Searching cadmium-doped crystals that contain phosphorus for a chosen maximum gap near the Fermi level

We searched 8 cadmium-doped crystals that contain phosphorus for one with a maximum gap near the Fermi level of 0.56 eV, within 0.04 eV, computing the maximum gap near the Fermi level of each candidate in turn with PBE in GPAW.

The table below lists the change in volume per atom of each candidate, as known from earlier calculations.

| candidate | crystal structure | defect | change in volume (%) |
|---|---|---|---|
| Al3As2P | Imm2 | Cd-doped, cell of 30 atoms | 1.3 |
| Al2SbP | P-4m2 | Cd-doped, cell of 32 atoms | 0.8 |
| AlIn5P6 | Pm | Cd-doped, cell of 24 atoms | −0.2 |
| Al7As6P | Imm2 | Cd-doped, cell of 28 atoms | 1.4 |
| GaInP2 | P3m1 | Cd-doped, cell of 36 atoms | 0.9 |
| AlP | zinc blende | Cd-doped, cell of 54 atoms | 0.7 |
| BPO4 | I-4 | Cd-doped, cell of 30 atoms | 15.6 |
| Al2In3As3P2 | R3m | Cd-doped, cell of 30 atoms | −0.2 |

Among cadmium-doped crystals that contain phosphorus, a larger change in volume per atom has mostly gone with a larger maximum gap near the Fermi level in earlier results, and this guides which candidate to try. A first calculation for Cd-doped Al3As2P yields a maximum gap near the Fermi level of 1.47 eV. Too high, so a smaller change in volume per atom was needed next. Cd-doped Al2In3As3P2, with a change in volume per atom of −0.2 %, yields 0.40 eV. The value is below the target, and the next candidate therefore has a larger change in volume per atom. For Cd-doped Al2SbP, with 0.8 %, the result is 0.39 eV. With Cd-doped Al2SbP the value moved the wrong way, so the change in volume per atom is not the only factor at work, and we carried on with the remaining candidates. Since the result is too low, we chose Cd-doped GaInP2, whose change in volume per atom is larger at 0.9 %, and obtained 0.59 eV. The target, 0.56 eV, is thus matched within the tolerance, and the search ends with this crystal after four runs.